### The volume per atom of Si2Sn (Cm) as a function of share of Si replaced by Ge

Calculations with PBEsol, run in GPAW 26.7.0, were set up to find the share of Si replaced by Ge at which the volume per atom of Si2Sn (Cm) reached 24.7 Å³, give or take 0.1 Å³. Only a fixed set of settings was available for the simulations: 0, 12.5, 62.5, 75 and 100 %.

The search began at 100 %, which gave 26.7 Å³. An extreme setting opened the search and produced a value above the target. The next step therefore went the only way left, to 75 %, where the result was 26.0 Å³. A straight line through the last two runs reached the target at about 29 %. The nearest available setting was 12.5 %, which gave 24.7 Å³. This matched 24.7 Å³ closely enough, and the search was complete.